Worked exercise: finding the share of Si replaced by As that gives Si5Ge (Imm2) a chosen lattice parameter a

We want the share of Si replaced by As at which Si5Ge (Imm2) has a lattice parameter a of 3.9662 Å. A deviation of up to 0.0030 Å is acceptable. The calculations use PET-OMat-S in UPET. The calculations are limited to the settings 0, 4, 10 and 20 %.

We begin at 0 %. The result is 3.8978 Å. A first result below the target at the outermost setting leaves only one direction open. The search therefore turns to 4 % and finds 3.9024 Å.

We are closer, but still short of the target. We push on to 20 % and get 3.9671 Å. This is within the tolerance. The search ends here. A finer estimate by interpolation puts exactly 3.9662 Å at about 19.78 %.